The in-plane stress of Fe4Si3Ge (R3) as a function of biaxial strain in the (0001) plane

At which biaxial strain in the (0001) plane does the in-plane stress of Fe4Si3Ge (R3) reach 4.04 GPa, within 0.90 GPa? We answer this with PBE calculations in VASP. The calculations can be set up for the following settings and no others: -2, -1, +1 and +2 %.

Starting at +2 % gives 7.87 GPa.

It is known that more stretching needs more tensile stress. The value so far is too high, so the next run uses +1 %, with a result of 4.11 GPa.

This falls within the tolerance. The search is complete after two runs.